Goal: one of 14 crystals that contain sulfur with a transverse speed of sound of 2.15 km/s, within 0.07 km/s. Candidates are calculated singly with PET-OMAD-S in UPET.

For each candidate, the volume per atom from earlier calculations is:

```
candidate   structure  volume per atom (Å³)
Mg6Te2SeS3       P31m                26.348
Hg5Se4S         I-4m2                28.100
K2Li2SeS         Imma                22.410
CdCuS2           C2/m                18.590
MgHgS2            R3m                23.848
Pd2TeSe2S        P2_1                22.818
HgS            P6_3mc                25.319
Pb10SeS9         C2/m                26.004
KLiS           P4/nmm                20.977
Ge8Se5S3         P2/m                20.575
Zn2TeS          P-4m2                23.371
ZnBeS2          P-4m2                16.571
CsBiS2           R-3m                29.569
Cd4TeS3          R-3m                21.389
```

The choice follows what earlier results show for crystals that contain sulfur, namely that the transverse speed of sound tends to fall as the volume per atom rises.

I start with Pb10SeS9, which gives 1.79 km/s. The result is below the target. Next is MgHgS2, with a smaller volume per atom of 23.848 Å³, which gives 1.74 km/s. With MgHgS2 the result went the wrong way, which shows that the volume per atom is not the only factor. I carry on. Since the last result fell short of the target, Cd4TeS3 was tried next, as its volume per atom of 21.389 Å³ was smaller. It gave 2.12 km/s. With this crystal the search is complete after three runs.